The aim is to find the biaxial strain in the (100) plane that brings the mean nearest-neighbour distance of GeSnTe2 (P4/mmm) to 3.067 Å, within a tolerance of 0.002 Å. The calculations are carried out with PBEsol in VASP 6.6.1. Calculations could be carried out only at the following settings: -1, 0, +1 and +2 %.

The first run, at +1 %, gave 3.060 Å. Given that stretching a crystal usually moves its atoms apart, a value that is too low indicates on which side the next setting should lie. Accordingly, +2 % was chosen and gave 3.067 Å. This result falls within the accepted tolerance around the target of 3.067 Å. No further setting was tested.